At which biaxial strain in the (11-20) plane does the density of ZrCo6Ge6 (P6/mmm) reach 8.75 g/cm³, within 0.02 g/cm³? Calculations with PET-OMAD-S in UPET answer this. The available settings are limited to -1.6, -0.8, 0, +0.8 and +1.6 %.

The run at -0.8 % comes first and gives 8.93 g/cm³. It is known that stretching a crystal usually lowers its density. The value so far being too high, 0 % was chosen next and gave 8.83 g/cm³. A linear estimate from the last two results puts the target near +0.64 %. The closest setting is +0.8 %, which gives 8.74 g/cm³. This meets the target of 8.75 g/cm³ within the tolerance, and the search stops after three runs.